Selection of crystals of space group P4/mmm by density

For 10 crystals of space group P4/mmm, the density is not yet known. The crystal that reaches 11.0 g/cm³, within 0.2 g/cm³, is located by calculating the candidates successively with r2SCAN in the unnamed code.

Each candidate is listed below with its mean atomic mass, a quantity already known:

<table>
<tr><th>candidate</th><th>mean atomic mass (u)</th></tr>
<tr><td>Ti3GeO8</td><td>29</td></tr>
<tr><td>In4AgAu</td><td>127</td></tr>
<tr><td>CoRuMo2</td><td>88</td></tr>
<tr><td>Gd4BiSbC4</td><td>101</td></tr>
<tr><td>Ba2ScNbO6</td><td>51</td></tr>
<tr><td>La2MgZn</td><td>92</td></tr>
<tr><td>Ba2YCu3O8</td><td>49</td></tr>
<tr><td>TaNb2Mo3</td><td>109</td></tr>
<tr><td>HfZnBi</td><td>151</td></tr>
<tr><td>CaYFe2O5</td><td>36</td></tr>
</table>

For crystals of space group P4/mmm, previous results indicate that the density is mostly higher where the mean atomic mass is higher. The choice of the next candidate is based on this trend. Ti3GeO8 is calculated first and gives 5.2 g/cm³. Since the value is too low, In4AgAu is calculated next, its mean atomic mass (127 u) being higher. The result is 8.9 g/cm³. A higher mean atomic mass is called for, as the last value was too low. For HfZnBi, with a mean atomic mass of 151 u, the calculation gives 11.0 g/cm³. The search thus ends with this crystal, whose value matches the target of 11.0 g/cm³ within the tolerance.